### Screening crystals of three elements for a target value of the minimum direct gap

Among 12 crystals of three elements, one is sought whose minimum direct gap equals 2.182 eV within 0.200 eV. The candidates are calculated one after the other with GLLB-SC in GPAW. Prior to the calculations, each crystal structure had been relaxed with PBEsol.

The candidates are listed below together with their known mean atomic mass.

| candidate | structure | mean atomic mass (u) |
|---|---|---|
| BeHgS2 | P-4m2 | 68.43 |
| Zn3CdTe4 | Cm | 102.37 |
| GaCuI4 | I-4 | 106.81 |
| ZnSiO3 | Ibam | 28.29 |
| Ge3Sn3N8 | R3 | 49.01 |
| Al7GaN8 | Pm | 23.17 |
| SrWO4 | I4_1/a | 55.91 |
| Ba2CaAs2 | Cmc2_1 | 92.92 |
| BaHgTe2 | R-3m | 148.28 |
| SnSiO4 | P-42_1m | 35.13 |
| Cs2TeBr6 | Fm-3m | 96.98 |
| W3MoO12 | I4mm | 52.47 |

The choice is guided by earlier results for crystals of three elements: where the mean atomic mass is higher, the minimum direct gap mostly takes a smaller value.

Starting with Al7GaN8, the calculated minimum direct gap is 5.935 eV.

The value is too high. Taking Ba2CaAs2 next, whose mean atomic mass is 92.92 u and thus higher, gives 2.148 eV.

As this agrees with the target value of 2.182 eV within the tolerance, this crystal is the one sought.